The question is which of 12 crystals that contain carbon reaches a net spin moment per atom of 0.612 μB, within 0.100 μB. Candidates are calculated one after another using PBE+U in VASP 6.6.1.

From earlier calculations, volume per atom for each candidate is as follows.

\begin{tabular}{lr}
\hline
candidate & volume per atom (Å³) \\
\hline
EuCrC3 (Pmma) & 15.11 \\
Gd2ReC2 (Pnma) & 17.30 \\
Li2FeC2O6 (P2\_1/c) & 13.37 \\
Eu4In2C (I4\_1/amd) & 30.17 \\
Na2FeC2O6 (R-3) & 11.15 \\
La2GdV2C6 (I4/mmm) & 14.72 \\
EuNi3C (Imma) & 14.01 \\
Li3Eu2NbC4 (C2/c) & 14.87 \\
Li23Gd6C (Fm-3m) & 22.49 \\
KGdC2O6 (C2/c) & 13.99 \\
Gd2Fe17C3 (R-3m) & 12.27 \\
GdMoC2 (Pnma) & 13.38 \\
\hline
\end{tabular}

Guide for the choice: in earlier results for crystals that contain carbon, volume per atom and net spin moment per atom mostly rise together, a larger volume per atom with a larger net spin moment per atom.

Li2FeC2O6 is calculated first and gives 0.000 μB. To raise the result, the next crystal has a larger volume per atom: EuCrC3, at 15.11 Å³. Its calculation gives 1.389 μB. Linear estimate from the last two results: a volume per atom of about 14.14 Å³. Next is EuNi3C (14.01 Å³), the closest left, with 1.398 μB. For EuNi3C the value moved away from the target, against the rule of thumb. The volume per atom alone does not decide, and the search continues. Since the value is too high, GdMoC2 is tried next for its smaller volume per atom of 13.38 Å³. It gives 0.000 μB. That is below the target, so the next candidate should have a larger volume per atom: KGdC2O6, whose volume per atom is 13.99 Å³. It gives 0.700 μB. That matches the target of 0.612 μB within the tolerance. Search done after five runs.